# Search among crystals that contain tin for a target minimum direct gap

The aim is to find, among 9 crystals that contain tin, a crystal whose minimum direct gap is 1.47 eV within 0.08 eV. Each candidate is calculated in turn with rSCAN in VASP.

The table below gives the mean nearest-neighbour distance of each candidate. All values come from earlier calculations.

```
candidate  structure  mean nearest-neighbour distance (Å)
Si7Sn           Pmm2                               2.3799
Hf2SnO6         Immm                               2.1742
Mg2ZrSnO6      Fm-3m                               2.1698
CaSnB2O6         R-3                               1.5426
CdSnP2         P-4m2                               2.5432
TiSnPb2O6     P4/mmm                               2.1313
TaAlSn2O6     P4/mmm                               2.0585
BaSnCO          P3m1                               2.2255
Ti2SnPbO6        R-3                               2.0012
```

Earlier results for crystals that contain tin show that those with a larger mean nearest-neighbour distance mostly have a smaller minimum direct gap. This guides the choice among the candidates. Starting with BaSnCO, the result is 0.69 eV. Since the value is too low, TaAlSn2O6 is taken next for its smaller mean nearest-neighbour distance of 2.0585 Å. The result is 1.49 eV. The result agrees with the target of 1.47 eV within the tolerance. This crystal is the one looked for.